### Dependence of the density of Ta2NbN3 (R32) on biaxial strain in the (10-10) plane, with a search for a set value

At which biaxial strain in the (10-10) plane the density of Ta2NbN3 (R32) reaches 12.58 g/cm³, within 0.03 g/cm³, is determined below by a series of PBEsol calculations in SIESTA 5.4.2. The available runs are restricted to the settings -1.6, -0.8, 0, +0.8 and +1.6 %.

The initial run is made at +0.8 % and gives 12.73 g/cm³.

The last value was too high. Because stretching a crystal usually lowers its density, the search continued at +1.6 %, where the value is 12.59 g/cm³. The result agrees with the target of 12.58 g/cm³ within the tolerance, so no further run is needed.